The aim is to find the pressure at which ZrHfTi2Si4 (Pmmm) attains a density of 6.52 g/cm³, to within 0.04 g/cm³. Calculations with PBEsol in VASP 6.6.1 provide the answer. We restrict the runs to 0, 5, 10 and 20 GPa, and no intermediate settings are computed.

At 0 GPa, the first calculation yields 6.31 g/cm³. The current result is too low, and pressure raises the density. The next run therefore uses 10 GPa and yields 6.75 g/cm³. A straight line through the last two runs reaches the target at about 4.8 GPa. The nearest available setting is 5 GPa, and it gives 6.54 g/cm³. This is within the tolerance of the target value, so the search ends.